The question is which of 9 crystals of space group Immm has a maximum zone-centre phonon frequency without LO shift of 368.96 cm⁻¹, within 30.00 cm⁻¹. I calculated candidates one at a time using PBE in GPAW 26.7.0. The table below gives the volume per atom of each candidate, taken from earlier calculations.

| candidate | volume per atom (Å³) |
|---|---|
| Na2Au3 | 23.16 |
| Al2Ni | 13.54 |
| Ba3SrBi2 | 45.03 |
| YIn2N3 | 13.55 |
| Sn3TeSe2 | 29.36 |
| CsO | 27.62 |
| SiGeSn2O8 | 10.65 |
| YSc2N3 | 12.55 |
| BaCa2F6 | 16.10 |

The choice follows a trend seen earlier among crystals of space group Immm, where a larger volume per atom mostly goes with a lower maximum zone-centre phonon frequency without LO shift.

The search starts at Na2Au3, whose maximum zone-centre phonon frequency without LO shift is 185.19 cm⁻¹. That is too low, so next is a crystal with a smaller volume per atom: BaCa2F6, with 16.10 Å³. It gives 353.51 cm⁻¹. That matches the target of 368.96 cm⁻¹ within the tolerance, so this crystal is the one, found after two runs.